## TaMnB2 (Amm2): dependence of the volume per atom on biaxial strain in the (010) plane

Calculations with PBEsol in Quantum ESPRESSO were used to find the biaxial strain in the (010) plane that brings the volume per atom of TaMnB2 (Amm2) to 9.630 Å³ within 0.010 Å³. Calculations are available only at -0.75, 0, +0.75 and +1.5 %.

Starting at +0.75 %, the calculation gives 9.811 Å³. The value obtained so far is too high, and stretching a crystal usually gives it more volume. The search therefore moved to -0.75 %, where the result is 9.629 Å³. This is within the tolerance, and the search ends after two runs. An interpolation between the runs gives about -0.742 % as the setting for exactly 9.630 Å³.